# The density of Ti4Nb2C3N3 (Pm) as a function of biaxial strain in the (001) plane

The task is to find the biaxial strain in the (001) plane at which Ti4Nb2C3N3 (Pm) has a density of 6.353 g/cm³, to within 0.010 g/cm³. Calculations with PBEsol, run in VASP 6.6.1, are used for this. For this question, the available settings are -0.8, 0, +0.8 and +1.6 % only.

The first run, at +1.6 %, gives 6.163 g/cm³.

The value so far is too low. Since stretching a crystal usually lowers its density, the next setting is 0 %, which gives 6.290 g/cm³.

A straight line through the last two points puts the target near -0.79 %. We run at -0.8 %, the nearest available setting, and obtain 6.354 g/cm³.

This meets the target of 6.353 g/cm³ within the tolerance. The search is complete.